At which biaxial strain in the (0001) plane does the volume per atom of TiO (P-62m) come to 10.465 Å³, within 0.020 Å³? This question is answered here with r2SCAN calculations in the unnamed code. Only the settings -1.5, -0.75, 0, +0.75 and +1.5 % were available for the runs.

Starting at 0 %, the calculation returns 10.257 Å³.

It is known that stretching a crystal usually gives it more volume. As the current value was too low, this pointed towards +0.75 %, and that run returned 10.362 Å³.

Drawing a straight line through the last two results, the target would be reached at about +1.49 %. The closest setting available is +1.5 %, and it gives 10.467 Å³.

With 10.467 Å³ at +1.5 %, the target of 10.465 Å³ is met, and the search was completed in three runs.

The table below lists all of the runs described above, in the order in which they were carried out.

```
strain (%)  volume per atom (Å³)
0                         10.257
0.75                      10.362
1.5                       10.467
```